Which of 10 crystals that contain sodium has a band gap of 2.50 eV, within 0.20 eV? I calculate the band gap one candidate at a time with r2SCAN in the unnamed code. Known formation energies from earlier calculations, one per candidate:

```
candidate            formation energy (eV/atom)
Na4LiBr5 (I4/mmm)                         -1.87
BaNaP (P-62m)                             -0.98
NaAsSe2 (R-3m)                            -0.58
Na3CrBr6 (P-31c)                          -1.61
NaLuRhSb (P-43m)                          -0.51
Na2Mg2SbP (Cm)                            -0.53
NaMgGe (P4/nmm)                           -0.16
K4Na2MnCl8 (I4/mmm)                       -2.05
NaAlHg2As2 (Ibam)                         -0.21
NaSbTe2 (R-3m)                            -0.54
```

Among crystals that contain sodium, a higher formation energy has mostly gone with a smaller band gap in earlier results. This guides which candidate I try next. I start with NaMgGe, which gives 0.00 eV. That is too low, so I turn to a crystal with a lower formation energy: BaNaP, at -0.98 eV/atom. It gives 1.26 eV. Drawing a straight line through the last two points, I expect the target at a formation energy of roughly -1.79 eV/atom. I pick Na4LiBr5 (-1.87 eV/atom) and get 5.01 eV. Above the target, so the next candidate should have a higher formation energy. Na3CrBr6, at -1.61 eV/atom, gives 2.43 eV. This crystal fits the requirement. Search complete.